## Tuning the density of Mg2GeSnP4 (I-4) by share of P replaced by As

This section determines, by r2SCAN calculations in the unnamed code, the share of P replaced by As that brings the density of Mg2GeSnP4 (I-4) to 3.8 g/cm³ within 0.1 g/cm³. The set of permitted settings is restricted to 0, 25, 50, 75 and 100 %.

Run 1: at 75 %, result 4.0 g/cm³. Too high. With one point the direction is undetermined, so the next run is at 50 %: 3.8 g/cm³. The result lies within the tolerance, so the search ends here.